Screening crystals that contain calcium for a target formation energy

One by one, 13 crystals that contain calcium can be calculated with MACE-MPA-0 in MACE 0.3.16. The question is which of them has a formation energy of -1.302 eV/atom, within 0.100 eV/atom.

Each candidate's volume per atom has been calculated before. The values are as follows.

```
candidate            volume per atom (Å³)
CaTa2Pb2 (P4/nmm)                   25.00
CaZnS2 (Pmmn)                       19.98
CaLiPb2 (F-43m)                     28.99
Ca2ZnCdO4 (P-42m)                   16.25
Ca3MgO4 (Pm-3m)                     13.18
SrCaO2 (Pnma)                       16.27
Ca6SiGeO2 (Imm2)                    21.64
BaCaC2O6 (R-3m)                     14.67
BaCaAl7Ga (P2)                      22.42
SrCaRh3O8 (R3m)                     13.70
Ca2CuCl2O2 (I4/mmm)                 16.94
CaLiNiP2 (I-4m2)                    15.30
CaCuSeO (Pmmm)                      18.70
```

Earlier results for crystals that contain calcium show that those with a larger volume per atom mostly have a higher formation energy. This guides the choice of the next candidate. First up is CaTa2Pb2, which gives 0.623 eV/atom. The result lies above the target. We move to a crystal with a smaller volume per atom, SrCaO2 (16.27 Å³), and get -2.875 eV/atom. A straight-line estimate from the last two runs calls for a volume per atom of around 20.20 Å³. Next comes CaZnS2, the nearest remaining candidate at 19.98 Å³, which gives -1.275 eV/atom. This crystal meets the target, and the search stops here.